# Search among films that contain nitrogen for a target band gap

Calculations with r2SCAN in the unnamed code are made for one candidate after another, to find which of 12 films that contain nitrogen has a band gap of 3.042 eV within 0.090 eV. Earlier calculations give the mean nearest-neighbour distance of each candidate, listed below.

| candidate | crystal structure | film | mean nearest-neighbour distance (Å) |
|---|---|---|---|
| GaInSbN(11-20) | R3m | 7.7 Å | 2.137 |
| Sc2CN(110) | P4/mmm | 11.5 Å | 2.251 |
| Ti3CN2(100) | C2/m | 9.0 Å | 2.042 |
| Zr2HfN3(10-10) | – | 8 Å, Hf at the surface | 2.218 |
| ScInN2(11-20) | P3m1 | 7.1 Å | 2.060 |
| YSc2N3(110) | I4/mmm | 6.9 Å | 2.218 |
| TaZn2N3(100) | Cmc2_1 | 4.9 Å | 1.917 |
| ZrTi2N3(001) | Immm | 9.3 Å | 2.097 |
| AlN(10-10) | wurtzite | 8.1 Å | 1.817 |
| In5P3N2(11-20) | R3m | 5.8 Å | 2.278 |
| Mg2SbN3(100) | Cmc2_1 | 15.4 Å | 1.997 |
| Zr2N(100) | rutile | 8.1 Å | 2.221 |

Among films that contain nitrogen, a larger mean nearest-neighbour distance has in earlier results mostly gone with a smaller band gap. The search makes use of this.

1. Starting with In5P3N2(11-20), the result is 0.696 eV.
2. Since the result is too low, Mg2SbN3(100) is chosen next for its smaller mean nearest-neighbour distance of 1.997 Å. The result is 1.988 eV.
3. This is too low, so a crystal with a smaller mean nearest-neighbour distance is taken next: AlN(10-10), whose mean nearest-neighbour distance is 1.817 Å. It gives 3.075 eV.

With the target at 3.042 eV, this result is close enough, and the search concludes with this crystal.